Here the task was to find, among 13 copper-doped crystals, a crystal with a substitution energy of 0.348 eV (tolerance 0.040 eV). We worked through them one by one with PET-OMat-S calculations in UPET 0.3.1. The table below gave the distance to the site's neighbours for every candidate, taken from earlier calculations.

| candidate | crystal structure | defect | mean distance to neighbours (Å) |
|---|---|---|---|
| SrZn2Sb2 | P-3m1 | Cu-doped, cell of 30 atoms | 2.72 |
| NiTe | NiAs type | Cu-doped, +0.5% biaxial strain in the (0001) plane, cell of 32 atoms | 2.70 |
| BePdF6 | R-3 | Cu-doped, cell of 32 atoms | 1.96 |
| LaRuSi | P4/nmm | Cu-doped, cell of 24 atoms | 2.49 |
| YIr2 | cubic Laves | Cu-doped, cell of 24 atoms | 2.66 |
| Pt3Rh | P4/mmm | Cu-doped, +2.4% biaxial strain in the (001) plane, cell of 32 atoms | 2.75 |
| Ni8Si3Ge5 | Pm | Cu-doped, cell of 32 atoms | 2.49 |
| FeCoB | Fmmm | Cu-doped, cell of 36 atoms | 2.49 |
| ZrHfO4 | P2_1 | Cu-doped, cell of 24 atoms | 2.17 |
| MgZnCdO3 | P2_1/m | Cu-doped, cell of 24 atoms | 2.25 |
| Zr4Co7Si6 | Im-3m | Cu-doped, cell of 34 atoms | 2.62 |
| Ta | bcc | Cu-doped, cell of 32 atoms | 2.83 |
| NiMoSi | half-Heusler | Cu-doped, cell of 24 atoms | 2.45 |

We relied on a trend from earlier results for copper-doped crystals: a larger distance to the site's neighbours mostly came with a lower substitution energy.

We started with Cu-doped MgZnCdO3, which gave 1.258 eV.

Since the result was above the target, we moved to a larger distance to the site's neighbours and took Cu-doped NiMoSi (2.45 Å), which gave 1.445 eV.

Cu-doped NiMoSi broke the rule of thumb and moved away from the target, so more than distance to the site's neighbours was at play. The search went on. With the result above the target, we chose Cu-doped LaRuSi, which had a larger distance to the site's neighbours at 2.49 Å, and got 1.359 eV.

That was too high, so the next crystal had a larger distance to the site's neighbours. It was Cu-doped YIr2, with 2.66 Å, and it gave 0.687 eV.

From the last two results, a straight line gave about 2.75 Å as the distance to the site's neighbours to aim for. Among the remaining crystals Cu-doped Pt3Rh was closest, at 2.75 Å, and it gave -0.224 eV.

Going by a straight line through the two latest results, we wanted a distance to the site's neighbours near 2.69 Å. That pointed to Cu-doped NiTe, with 2.70 Å, which gave 0.372 eV.

This was the crystal we wanted, so we stopped there.